The task is to identify which of 11 crystals that contain silicon has a minimum direct gap of 0.423 eV within 0.100 eV. Candidates are calculated one after another with SCAN, using GPAW 26.7.0. The crystal structures were relaxed beforehand with r2SCAN.

Known values of the mean atomic mass are collected for every candidate in the table below.

```
candidate        mean atomic mass (u)
FeSi (P2_13)                       42
SiGe7 (P-43m)                      67
ZrSiN2O (Cc)                       33
SiGe (wurtzite)                    50
TiSi2C3 (P3m1)                     23
Si5Sn (I-4m2)                      43
ZrSiC2 (P3m1)                      36
WSi2 (P6_422)                      80
Si2GeO6 (C2)                       25
SiSn (wurtzite)                    73
ZnCdSi2O6 (R3)                     33
```

The choice of the next candidate was guided by earlier results for crystals that contain silicon, according to which the minimum direct gap mostly falls as the mean atomic mass rises.

The first candidate is ZrSiN2O, for which a minimum direct gap of 3.808 eV is obtained.

Since the value is too high, the search moves to a higher mean atomic mass. For SiGe7, with 67 u, 0.592 eV is obtained.

A straight line through the last two results places the target at a mean atomic mass of about 69 u. Of the remaining candidates, SiSn (73 u) comes closest and gives 0.399 eV.

This crystal is thus the one sought, and no further candidates were calculated. In total, three runs were made.